The question is which biaxial strain in the (11-20) plane brings the band gap of LiAlO2 (R-3m) to 6.01 eV, within 0.02 eV. It is answered by PBE calculations carried out with CP2K. Runs are available at -0.8, 0, +0.8 and +1.6 % and at no intermediate or further settings.

The first calculation is done at 0 % and gives 6.15 eV.

Too high a value was obtained. With only one run the direction is unknown, so a second one is done at +1.6 %. It gives 5.89 eV.

Drawing a straight line through the last two points puts the target near +0.86 %. The run at +0.8 %, the nearest available setting, gives 6.02 eV.

This is sufficiently close to the target of 6.01 eV, so the search ends after three runs.